**What thickness of a film with (11-20) faces gives TaNbN2 (P-6m2) the mean nearest-neighbour distance we are after**

The question was at which thickness of a film with (11-20) faces the mean nearest-neighbour distance of TaNbN2 (P-6m2) reaches 2.110 Å, to within 0.002 Å. I've tried to answer it with PBE calculations in VASP 6.6.1. I should mention that I'm limited to 4.4, 5.9, 7.4 and 8.9 Å, and runs at any other setting aren't possible.

Starting at 5.9 Å, I obtained 2.115 Å. That is above the target. To see which way the value moves, a second run was needed, and at 7.4 Å it gave 2.147 Å. That step went the wrong way, so the next run was at 4.4 Å, on the other side. It gave 2.109 Å. That falls within the tolerance, so no further runs were needed.